Which strain along [001] under uniaxial stress gives Al2NiCu (P4/mmm) the wanted Fermi velocity

We look for the strain along [001] under uniaxial stress that brings the Fermi velocity of Al2NiCu (P4/mmm) to 9.10 ×10⁵ m/s (tolerance 0.01 ×10⁵ m/s), calculating with revPBE in SIESTA 5.4.2. The calculations can be run at 0, +1, +2 and +3 % and at no other settings.

The first run, at 0 %, gives 9.16 ×10⁵ m/s.

+2 % is tried next and gives 9.04 ×10⁵ m/s. It was the only direction left, because the first run used an extreme setting and its value was too high.

From a linear estimate the target lies at about +1.0 %. Running at the nearest setting, +1 %, yields 9.10 ×10⁵ m/s.

The result lies within the tolerance, and the search ends after three runs.